The aim is to find the uniaxial strain along x at which the volume per atom of C (graphite) reaches 9.06 Å³, within 0.03 Å³, using PBEsol calculations in the unnamed code. We can run the calculations at -1.28, -0.93, 0, +1.01 and +5.31 %, and at no other settings.

The first run, at 0 %, gives 8.59 Å³. At present the value is too low. Physics tells us that stretching a crystal usually gives it more volume, so +5.31 % comes next. Its result is 9.04 Å³. With this result inside the tolerance, no further runs are needed.